## Determination of the number of layers that gives ZrS2 (CdI2 type) the required electron affinity

The number of layers is varied until the electron affinity of ZrS2 (CdI2 type) equals 5.36 eV to within 0.01 eV. Each run is a calculation with PBE+D3(BJ) in VASP. Calculations are available only at the following settings: 1, 2, 3 and 5 layers.

Starting at 3 layers, the value obtained is 5.39 eV. The result lies above the target. To establish which way the value moves, a further run is made at 1 layer. It yields 5.29 eV. As the values at 1 layer and 3 layers lie on either side of the target, 2 layers is taken as the next setting, with the result 5.36 eV. This value agrees with the target of 5.36 eV within the tolerance, so no further run is required.